### Finding the share of P replaced by As that gives Cs2SiP2 (Ibam) a desired density

At which share of P replaced by As does the density of Cs2SiP2 (Ibam) come to 3.84 g/cm³, within a tolerance of 0.03 g/cm³? To answer this, a series of PBEsol calculations was run in GPAW. Calculations are available only at 0, 25, 50, 75 and 100 %, so the answer can be given only in terms of these settings.

A first calculation at 75 % gives a value of 4.10 g/cm³. This is too high, and a single run does not show in which direction the setting should move, so a second run is made at 50 %, giving 3.96 g/cm³. Drawing a straight line through the two most recent runs places the target at roughly 29 %, so the next run is made at the nearest available setting, 25 %, and gives 3.83 g/cm³. Since this agrees with the target of 3.84 g/cm³ within the tolerance, no further runs are needed.